## Searching crystals of three elements for a wanted effective electron mass

To find which of 8 crystals of three elements has an effective electron mass of 0.553 mₑ, within 0.010 mₑ, we run AM05 calculations in VASP on one candidate at a time. The structures used here come from an earlier relaxation with PBE, a different method. The table below lists the minimum direct gap of every candidate, taken from earlier calculations.

```json
[
  {"candidate": "SiSn3O8", "structure": "Cmmm", "minimum direct gap (eV)": 1.1},
  {"candidate": "Si6GeC7", "structure": "R3m", "minimum direct gap (eV)": 3.0},
  {"candidate": "Ba2MgBr6", "structure": "P-3m1", "minimum direct gap (eV)": 3.3},
  {"candidate": "YAl4N5", "structure": "Immm", "minimum direct gap (eV)": 1.8},
  {"candidate": "Si2GeO6", "structure": "C2", "minimum direct gap (eV)": 4.6},
  {"candidate": "Ge2N2O", "structure": "Cmc2_1", "minimum direct gap (eV)": 2.7},
  {"candidate": "Ge2Sn3O10", "structure": "Cmmm", "minimum direct gap (eV)": 0.7},
  {"candidate": "HfSi2O6", "structure": "C222", "minimum direct gap (eV)": 5.3}
]
```

Earlier results for crystals of three elements show that those with a larger minimum direct gap mostly have a larger effective electron mass. We use this to guide the choice.

We start with Ba2MgBr6. Its effective electron mass comes out as 0.426 mₑ. That is too low, so the next crystal should have a larger minimum direct gap: Si2GeO6, with 4.6 eV. It gives 0.554 mₑ. So this is the crystal we wanted, found after two runs.